## Matching a wanted band gap in Ba2TaBiO6 (R-3) by changing the pressure

The question is at which pressure the band gap of Ba2TaBiO6 (R-3) reaches 3.157 eV, within 0.020 eV. I answer it with mTASK calculations in VASP. The geometries are those relaxed with r2SCAN, a separate step with another method. I can run the calculations at 0, 5, 10, 15 and 20 GPa and at no other settings.

I start at 10 GPa and get 3.291 eV. Too high so far, and one point does not show which way to move. A second run at 5 GPa gives 3.416 eV. From the last two runs, a linear estimate gives about 15.4 GPa. The nearest available setting is 15 GPa, and there I get 3.168 eV. That result is close enough to 3.157 eV, and the search ends after three runs.